The task is to find the strain along [010] under uniaxial stress at which the volume per atom of Al2Ga2SbAs3 (Amm2) reaches 24.49 Å³, within 0.01 Å³. This is determined by calculations with BLYP+D3(BJ) in SIESTA 5.4.2. Runs are limited to -0.75, 0, +0.75 and +1.5 %.

The first run, at +0.75 %, gives 24.59 Å³.

The last value is too high. Because stretching a crystal usually gives it more volume, the search moves to 0 %. The result there is 24.49 Å³. This meets the target of 24.49 Å³ within the tolerance, and the search stops here.